Finding a crystal with a target density of states near the Fermi level among crystals that contain tantalum

The aim is to find, among 10 crystals that contain tantalum, a crystal whose density of states near the Fermi level is 0.40 states/eV per atom to within 0.02 states/eV per atom. The density of states near the Fermi level was computed with PBE in CP2K 2026.2, one candidate at a time. We did not relax the structures again. They had already been relaxed with PBEsol.

Before the search, the mean atomic mass of each candidate was already available. It is listed below.

| candidate | structure | mean atomic mass (u) |
|---|---|---|
| Ta2Nb | CdI2 type | 151.6 |
| TaNbCN | R3m | 75.0 |
| Ta6O | C2/m | 157.4 |
| TaMo | P4/nmm | 138.4 |
| TaSi2SnC2 | Imm2 | 63.3 |
| ScTaH2 | Pmmm | 57.0 |
| TiTaSi2Ge2 | C2 | 71.7 |
| TaSiGe | C2 | 93.9 |
| TaSi4C5 | Imm2 | 35.3 |
| Hf4TaC5 | R-3m | 95.5 |

In earlier results for crystals that contain tantalum, the mean atomic mass and the density of states near the Fermi level mostly rise together, so that a higher mean atomic mass goes with a higher density of states near the Fermi level. We use this to pick candidates.

The first candidate is TaNbCN, whose density of states near the Fermi level comes out as 0.29 states/eV per atom. This is too low, so the next candidate should have a higher mean atomic mass. We chose TaSiGe, with a mean atomic mass of 93.9 u, which gives 0.39 states/eV per atom. The search is complete: this is the crystal being looked for.